This brief records a search for the biaxial strain in the (111) plane that brings the minimum direct gap of AlAs (zinc blende) to 2.49 eV, to within 0.03 eV, using r2SCAN+D4 as implemented in the unnamed code. Results can be obtained at -2, -1, 0, +1 and +2 %. Intermediate or additional settings are not available.

The search begins at 0 %, which gives 2.71 eV. The first value lies above the target. To determine which way to proceed, a second calculation is made at +2 %, giving 2.27 eV. A linear estimate from the last two results places the target near +1.0 %. At +1 %, the closest setting available, the value is 2.49 eV. This lies within the tolerance, and the search ends here.